The aim is to find the strain along [0001] under uniaxial stress at which the minimum direct gap of SiC (wurtzite) reaches 4.38 eV, within 0.01 eV. Calculations with r2SCAN in VASP 6.6.1 are used to answer this. Calculations are available only at the settings -1.5, -1, -0.5 and 0 %.

The initial run is made at 0 % and gives 4.49 eV.

First run: extreme setting, value too high. Only the settings on one side remain, so -1 % comes next. Result: 4.41 eV.

A linear estimate from the last two results places the target near -1.38 %. The closest setting that can be used is -1.5 %, and it yields 4.38 eV.

Since this value is within the tolerance of the target value, no further runs are needed.

The complete sequence of runs is shown in the table that follows, from first to last.

\begin{tabular}{lr}
\hline
strain (\%) & minimum direct gap (eV) \\
\hline
0 & 4.49 \\
-1 & 4.41 \\
-1.5 & 4.38 \\
\hline
\end{tabular}